### Zn4CdS5 (R3m): determination of the biaxial strain in the (10-10) plane required for a specified volume per atom

This memo sets out a search for the biaxial strain in the (10-10) plane giving Zn4CdS5 (R3m) a volume per atom of 21.34 Å³ within 0.05 Å³, using PBE calculations in SIESTA. Calculations can only be run at the following settings: -2.4, -1.2, 0, +1.2 and +2.4 %.

A first calculation at 0 % yields 21.02 Å³. The value so far is too low. Since stretching a crystal usually gives it more volume, the next setting is +1.2 %, on the side this indicates. It gives 21.24 Å³. That was in the right direction but short of the target. Going further, to +2.4 %, gives 21.49 Å³. No setting meets the tolerance. The target of 21.34 Å³ lies between the results for +1.2 % and +2.4 %, which are neighbouring settings, but neither is close enough. The nearer is +1.2 %, at 21.24 Å³. A straight line between the two results reaches the target at about +1.7 %.